The target is a mean nearest-neighbour distance of 2.815 Å for Ta (bcc), within 0.003 Å. The corresponding share of Ta replaced by Ti is located by a sequence of MACE-MPA-0 calculations in MACE 0.3.16. Runs can be performed at 0, 25, 50, 75 and 100 % and at no other settings.

At 0 %, the first calculation yields 2.874 Å. The search began at an extreme of the available settings. The value obtained there was too high, which leaves only settings on one side. Of these, 50 % is taken next and gives 2.825 Å.

The change was in the right direction but insufficient, so the next run is made further on, at 75 %. It yields 2.816 Å. This value meets the target of 2.815 Å within the tolerance, and no further run is needed.

For reference, the runs described above are tabulated below in the sequence in which they were carried out.

| share replaced (%) | mean nearest-neighbour distance (Å) |
|---|---|
| 0 | 2.874 |
| 50 | 2.825 |
| 75 | 2.816 |